# Finding the thickness of a film with (10-10) faces that gives CdO (wurtzite) a desired electron affinity

The question here is at which thickness of a film with (10-10) faces the electron affinity of CdO (wurtzite) reaches 5.120 eV, within 0.004 eV. Calculations with r2SCAN in the unnamed plane-wave code are used to answer it. All structures were first relaxed with LDA and then used as they were. Calculations are available only at the following settings: 6.2, 9.3, 12.4 and 15.5 Å.

At 15.5 Å, the first run gives 5.311 eV. Starting at the limit of the range, the first run gave too high a value. The remaining settings all lie on one side of it. Of these, 12.4 Å comes next. Its run gives 5.235 eV. That moved in the right direction without reaching the target. A run further on, at 9.3 Å, gives 5.133 eV. We are closer but not there yet, so the next run goes further, to 6.2 Å. It yields 5.123 eV. This is within the tolerance, so the search ends here after four runs.